Which of 12 crystals with the Heusler structure has a shear modulus of 66.38 GPa, within 4.00 GPa? We calculate the shear modulus for one candidate at a time with PBE in SIESTA. The table below shows the mean nearest-neighbour distance of each candidate, as found in earlier calculations.

```
candidate	mean nearest-neighbour distance (Å)
TaAgRu2	2.7339
TaAlRu2	2.6814
Li2LaAl	3.0369
Li2LaGa	2.9950
AlRu2Mo	2.6530
Zn2AgAu	2.7315
Li2LaIn	3.1036
LiAl2Rh	2.6230
TiAlRu2	2.6408
ZrAlCu2	2.7037
NbAlRu2	2.6833
LuMgHg2	3.0164
```

A guide for crystals with the Heusler structure: when the mean nearest-neighbour distance is larger, the shear modulus is mostly lower. Earlier results show this.

The first calculation, for TaAlRu2, gives a shear modulus of 135.57 GPa. This lies above the target. We move to a larger mean nearest-neighbour distance and pick Li2LaGa (2.9950 Å). It gives 22.78 GPa. This lies below the target. We move to a smaller mean nearest-neighbour distance and pick TaAgRu2 (2.7339 Å). It gives 63.92 GPa. That matches the target of 66.38 GPa. The search ends here.